Determination of the strain along [100] under uniaxial stress required for a target uniaxial stress in Cd4TeSe2S (Pmm2)

For Cd4TeSe2S (Pmm2), the strain along [100] under uniaxial stress required to bring the uniaxial stress to 1.02 GPa, within 0.10 GPa, was established by a series of PBE calculations with VASP. The available settings are restricted to -3, -1.5, +1.5 and +3 %.

At −1.5 %, a value of −0.65 GPa was obtained. The value obtained so far was too low. Since more stretching needs more tensile stress, the search moved to +1.5 %, which gave 0.63 GPa.

A linear estimate based on the last two results places the target near +2.4 %. The closest available setting is +3 %, at which 1.23 GPa was obtained. No setting was found that meets the tolerance. The results for +1.5 % and +3 %, two neighbouring settings, lie on either side of 1.02 GPa. With 1.23 GPa, +3 % comes closest. Interpolating linearly between the two results gives an estimate of about +2.5 %.